The aim is to find the share of Sb replaced by As at which the density of InSb (zinc blende) reaches 5.659 g/cm³, within 0.003 g/cm³. This is determined by calculations with PBEsol in the unnamed plane-wave code. No settings other than 0, 25, 50, 75 and 100 % are accessible in the calculations.

The search was started at 50 %, where a value of 5.647 g/cm³ was obtained. As the result lies below the target and the trend is not yet known, a second point was calculated at 75 %, with the result 5.619 g/cm³. As the value moved away from the target, a setting on the opposite side, 0 %, was tried next, yielding 5.667 g/cm³. With the target between the values at 0 % and 50 %, an intermediate setting of 25 % was chosen. This yielded 5.660 g/cm³. This is within the tolerance of the target, and the search was ended after four runs. If exactly 5.659 g/cm³ is required, interpolation between the runs gives a setting of about 26.9 %.